Calculations with PBEsol in GPAW 26.7.0 determine the thickness of a film with (100) faces at which the electron affinity of SnSiO4 (Pmn2_1) comes to 5.90 eV, within 0.01 eV. The accessible settings are limited to 4.4, 5.9, 7.4 and 8.9 Å.

The search begins at 8.9 Å, giving 5.88 eV. With the first run at an extreme setting giving too low a value, the search can continue on one side only. It continues with 5.9 Å, which gives 6.13 eV. The target lies between the results at 5.9 Å and 8.9 Å, so the next run is at 7.4 Å, between them. It gives 5.90 eV. The target 5.90 eV is met within the tolerance, which ends the search after three runs.

All runs described above, in order of execution:

\begin{tabular}{lr}
\hline
thickness (Å) & electron affinity (eV) \\
\hline
8.9 & 5.88 \\
5.9 & 6.13 \\
7.4 & 5.90 \\
\hline
\end{tabular}